# Search over strain along [001] under uniaxial stress for a target band gap of AlInP2 (P-4m2)

Target: a band gap of 1.55 eV (within 0.01 eV) for AlInP2 (P-4m2). The strain along [001] under uniaxial stress is varied and each setting is calculated with PBEsol in FLEUR. Calculations are available only at -1, 0, +1 and +2 %.

Starting at 0 %, the run gives 1.50 eV. This is too low, and one run does not show which way to go, so a second run is made at +2 %. It gives 1.43 eV. Drawing a straight line through the last two runs puts the target near −1.4 %. The closest available setting is −1 %, which gives 1.54 eV. The result lies within the tolerance, and the search stops here.